Which pressure gives ScGaIn2N4 (P3m1) a change in volume per atom of -3.878 %, within 0.300 %, is the question here, and calculations with PET-OMAD-S+D3(BJ) in UPET 0.3.1 settle it. Only the settings 2.5, 5, 7.5 and 10 GPa enter the calculations, so the answer must come from among them.

Starting at 7.5 GPa, we find -4.400 %.

The value lies below the target. One run alone does not reveal the direction, so we try 5 GPa next and obtain -3.061 %.

No available setting meets the target. The target of -3.878 % lies between the results for 5 GPa and 7.5 GPa, which are neighbours, and 7.5 GPa comes closest with -4.400 %. Linear interpolation between them places the target near 6.5 GPa.